Selecting among crystals of space group P6/mmm that contain oxygen by volume per atom

Using PBE in VASP 6.6.1, we calculate the volume per atom of 10 crystals of space group P6/mmm that contain oxygen one by one until a value of 11.7 Å³, within 0.4 Å³, is found. The candidates and their known mean atomic mass are as follows.

| candidate | mean atomic mass (u) |
|---|---|
| Cd3O2 | 73.8 |
| NiCu2O3 | 39.0 |
| Nb2SiO | 57.5 |
| RbAl2O3 | 31.2 |
| Al2SiO | 24.5 |
| Ta2PbO3 | 102.8 |
| ScSi2O3 | 24.9 |
| La5O | 118.4 |
| Ca2SnO3 | 41.1 |
| Mg3Zn2O | 36.6 |

Among crystals of space group P6/mmm that contain oxygen, a higher mean atomic mass mostly goes with a larger volume per atom, according to earlier results. The search uses this trend.

For RbAl2O3, the first candidate, the volume per atom comes out as 12.2 Å³. To lower the result, we select ScSi2O3, with a lower mean atomic mass of 24.9 u. Its value is 11.8 Å³. The search is thus complete after two runs, with this crystal as the result.